# Finding a wanted mean nearest-neighbour distance among crystals that contain fluorine

The task is to identify, from 10 crystals that contain fluorine, a crystal whose mean nearest-neighbour distance equals 2.8035 Å within 0.0400 Å. I proceed candidate by candidate, calculating the mean nearest-neighbour distance with PBE in the unnamed code. For each candidate the mean atomic mass is already known. It is listed in the following table.

```
candidate          mean atomic mass (u)
SrF2 (Pnma)                          42
LaF3 (Fm-3m)                         49
HfGaN2F (P-6m2)                      59
LiCoF4 (P2_1/c)                      24
SrCa2F6 (I4/mmm)                     31
Cs6TeSF2 (Fm-3m)                    100
CoSnPF (P4/mmm)                      57
Ca3PbF8 (P4/mmm)                     40
La2SbBrF2 (P4mm)                     86
Ba2IBrF2 (P2_1/m)                    87
```

For crystals that contain fluorine, previous results indicate that the mean nearest-neighbour distance is mostly larger when the mean atomic mass is higher. This tells me which candidate to take next.

The first candidate is Cs6TeSF2, with a mean nearest-neighbour distance of 3.1540 Å. This is too high, so I turned to a crystal with a lower mean atomic mass: La2SbBrF2, whose mean atomic mass is 86 u. It gives 2.7809 Å. The search is over: this is the crystal that meets the target of 2.8035 Å.